Question: which of 10 crystals of three elements has an elastic constant C13 of 59 GPa, within 2 GPa? Elastic constant C13 was calculated one candidate at a time with BEEF-vdW in VASP 6.6.1. Earlier calculations give the following formation energies for the candidates:

```
candidate	formation energy (eV/atom)
TlCuS2 (P-4m2)	-0.24
CuInS2 (P-4m2)	-0.54
Sr2PbO4 (I4/mmm)	-2.06
LiGaS2 (I-42d)	-1.12
NaBeBi (P6_3/mmc)	0.05
TlAgS2 (I-42d)	-0.17
ScAuO2 (R-3m)	-2.28
InAgS2 (I-42d)	-0.48
HfSiS4 (I4_1/amd)	-1.04
Sr2SiO4 (I4/mmm)	-2.86
```

The choice is guided by earlier results for crystals of three elements, where a higher formation energy mostly came with a lower elastic constant C13.

The calculated elastic constant C13 of CuInS2, the first candidate, is 49 GPa. Too low. Moving to a lower formation energy, I ran HfSiS4 (formation energy -1.04 eV/atom) and got 60 GPa. This crystal meets the target within the tolerance. Total: two runs.